### Volume per atom of Pd4Se3S5 (R3) as a function of biaxial strain in the (0001) plane

Using GPAW with PBEsol, we search for the biaxial strain in the (0001) plane that brings the volume per atom of Pd4Se3S5 (R3) to 17.783 Å³ within 0.020 Å³. Calculations are available only at -1.6, -0.8, 0, +0.8 and +1.6 %.

At -0.8 %, the result is 17.663 Å³. Because stretching a crystal usually gives it more volume, a value that is too low points to 0 %. It gives 17.786 Å³. This meets the target of 17.783 Å³ within tolerance, ending the search after two runs.